One candidate at a time, LAK calculations in VASP 6.6.1 give the volume per atom of 9 crystals that contain tin, with the aim of reaching 10.011 Å³ within 0.800 Å³. The mean atomic mass of each candidate is already known and is listed below.

\begin{tabular}{lrr}
\hline
candidate & structure & mean atomic mass (u) \\
\hline
MgSnB2O6 & R-3 & 26.06 \\
KYSn2O6 & Amm2 & 46.14 \\
Ba3SnO & Pm-3m & 109.34 \\
SnPbSbP & R3m & 119.66 \\
SiSn2C & P-4m2 & 69.38 \\
GeSn2N4 & P2\_1/m & 52.30 \\
SiGeSn2 & P-4m2 & 84.53 \\
SrSnO3 & cubic perovskite & 50.87 \\
ZnGa2SnN4 & Pm & 47.45 \\
\hline
\end{tabular}

Among crystals that contain tin, a higher mean atomic mass has mostly gone with a larger volume per atom in earlier results, and the search uses this as a guide.

For the first candidate, SnPbSbP, the calculated volume per atom is 35.572 Å³.

This is above the target, and KYSn2O6 is chosen next for its lower mean atomic mass of 46.14 u. It yields 13.357 Å³.

A straight line through the last two results puts the target at a mean atomic mass of about 35.07 u. Of the candidates left, MgSnB2O6 comes nearest (26.06 u), and it gives 9.660 Å³.

With a value of 9.660 Å³, MgSnB2O6 meets the target of 10.011 Å³, after three runs in total.